### Tuning the volume per atom of BiSeI (Pnma) by share of I replaced by Cl

We seek the share of I replaced by Cl at which BiSeI (Pnma) has a volume per atom of 31.600 Å³, to within 0.300 Å³. The volume per atom is calculated with r2SCAN using VASP. Consider only 0, 25, 50, 75 and 100 %, since runs at any other setting are not possible here.

Start with 25 %. The result is 34.065 Å³. Since the value is too high and one run does not fix the direction, a second point is taken at 50 %. It gives 33.674 Å³. We proceed further, to 75 %, because the previous step fell short. It gives 31.679 Å³. This meets the target: at 75 % the value is 31.679 Å³. The search took three runs.